At which biaxial strain in its plane does the mean nearest-neighbour distance of In2SeS (single layer) reach 2.577 Å, within 0.002 Å? We answer this with r2SCAN calculations in VASP. The accessible settings are restricted to -1.2, 0, +1.2 and +2.4 %.

The first run, at 0 %, gives 2.590 Å. The current value is too high, and stretching a crystal usually moves its atoms apart. The search therefore moves to -1.2 %, with 2.578 Å. With this result within tolerance, the search for 2.577 Å ends.